This search looks for the strain along [001] under uniaxial stress that brings the density of Ga3Sb2As (I-4m2) to 5.48 g/cm³ within 0.01 g/cm³. All runs use r2SCAN in VASP. The available settings are -2.4, -1.2, 0, +1.2 and +2.4 %, and runs at settings in between are not possible.

At +1.2 %, the first result is 5.43 g/cm³.
So far the result is too low. It is known that stretching a crystal usually lowers its density. Following this, the search moves to 0 % and obtains 5.46 g/cm³.
A straight line through the last two runs reaches the target at about -0.8 %. The nearest available setting is -1.2 %, which gives 5.48 g/cm³.
With this result inside the tolerance, no further runs are needed.